Problem: which of 12 antimony-doped crystals has a substitution energy of 2.13 eV within 0.07 eV? The substitution energy is calculated one candidate at a time with PET-OMAD-S in UPET.

For each candidate, the distance to the site's neighbours is available from earlier calculations. The values are these:

| candidate | crystal structure | defect | mean distance to neighbours (Å) |
|---|---|---|---|
| Si4GeC5 | I-4 | Sb-doped, cell of 40 atoms | 2.0828 |
| Si5Ge7 | C2 | Sb-doped, cell of 36 atoms | 2.6182 |
| Si3C | R3m | Sb-doped, cell of 28 atoms | 2.5491 |
| Pb2SeS | P4/mmm | Sb-doped, +0.75% biaxial strain in the (001) plane, cell of 32 atoms | 3.0513 |
| Si4GeC | P3m1 | Sb-doped, cell of 24 atoms | 2.4027 |
| Si4GeC3 | Cmm2 | Sb-doped, −3% biaxial strain in the (110) plane, cell of 32 atoms | 2.3301 |
| SiGe2 | P3m1 | Sb-doped, cell of 36 atoms | 2.6369 |
| Si | diamond | Sb-doped, cell of 32 atoms | 2.5673 |
| Si4GeSn2C5 | Cm | Sb-doped, cell of 36 atoms | 2.1293 |
| TaPbS2 | P6_3/mmc | Sb-doped, cell of 32 atoms | 2.8474 |
| Ti2Sn | P6_3/mmc | Sb-doped, cell of 36 atoms | 2.8956 |
| Si3Ge3Sn2 | Cm | Sb-doped, cell of 32 atoms | 2.7157 |

The choice is guided by earlier results for antimony-doped crystals, in which a larger distance to the site's neighbours was mostly accompanied by a lower substitution energy.

1. The first run, on Sb-doped Si3Ge3Sn2, yields 0.49 eV.
2. Too low. Next: Sb-doped Si4GeSn2C5, with a smaller distance to the site's neighbours (2.1293 Å). Result: 2.74 eV.
3. From a straight line through the two latest results, the distance to the site's neighbours sought is about 2.2883 Å, so Sb-doped Si4GeC3, whose distance to the site's neighbours of 2.3301 Å is nearest among those remaining, is calculated next. It gives 2.11 eV.

With this result the crystal matches the target of 2.13 eV within the tolerance, and the search stops.